**Search over biaxial strain in the (001) plane for a wanted volume per atom of CuCl2 (C2/m)**

Which biaxial strain in the (001) plane gives CuCl2 (C2/m) a volume per atom of 20.825 Å³ within 0.030 Å³? Runs with PET-OMat-S+D3(BJ) in UPET 0.3.1 answer this. Of all settings, only -2.25, -1.5, -0.75 and 0 % can be used for runs.

First run at 0 % gives 21.015 Å³. The value so far is too high. Since stretching a crystal usually gives it more volume, the next setting is −1.5 %, which gives 20.608 Å³.

A straight line through the last two runs reaches the target at about −0.70 %. The nearest available setting, −0.75 %, gives 20.806 Å³. The search is complete after three runs, as this result lies within tolerance.